Which of the crystals that contain hafnium reaches the wanted maximum zone-centre phonon frequency without LO shift

Among 16 crystals that contain hafnium, one with a maximum zone-centre phonon frequency without LO shift of 760 cm⁻¹ (tolerance 20 cm⁻¹) is wanted. Candidates are calculated singly with SevenNet-0 in SevenNet 0.13.0.

Previous calculations provide the mean nearest-neighbour distance of every candidate, as listed below.

```
candidate          structure  mean nearest-neighbour distance (Å)
HfTiSO                  P3m1                                2.304
Sc2HfPbO6             P4/mmm                                2.151
ScHfCo4                F-43m                                2.560
ZrHfTiN3                I4mm                                2.195
HfRhSi                 P-62m                                2.582
HfNb2N3                 Immm                                2.190
HfSiSn2O8               Cmm2                                1.926
ZrHfPb2O6               I4/m                                2.210
Hf4C3O                  R-3m                                2.255
ZrHfN2                P4/mmm                                2.288
HfZnO3                   R3c                                2.030
CaHfO3      cubic perovskite                                2.222
Mg2ZrHfO6               I4/m                                2.116
HfZn4SiO8                I-4                                1.851
HfNbFe4                F-43m                                2.587
Sr3HfTi2O9            P4/mmm                                2.145
```

Earlier results for crystals that contain hafnium show that those with a larger mean nearest-neighbour distance mostly have a lower maximum zone-centre phonon frequency without LO shift. This guides the choice of the next candidate.

1. We start with Hf4C3O. Its maximum zone-centre phonon frequency without LO shift comes out as 606 cm⁻¹.
2. That is too low, so a crystal with a smaller mean nearest-neighbour distance comes next: Mg2ZrHfO6, with a mean nearest-neighbour distance of 2.116 Å. It gives 895 cm⁻¹.
3. A linear estimate from the last two results points to a mean nearest-neighbour distance near 2.181 Å. The closest remaining candidate is HfNb2N3, at 2.190 Å, with a result of 445 cm⁻¹.
4. Joining the last two results by a straight line gives a mean nearest-neighbour distance of about 2.138 Å. Sr3HfTi2O9, with 2.145 Å, is nearest among those left and yields 760 cm⁻¹.

It is the crystal that was looked for, found after four runs.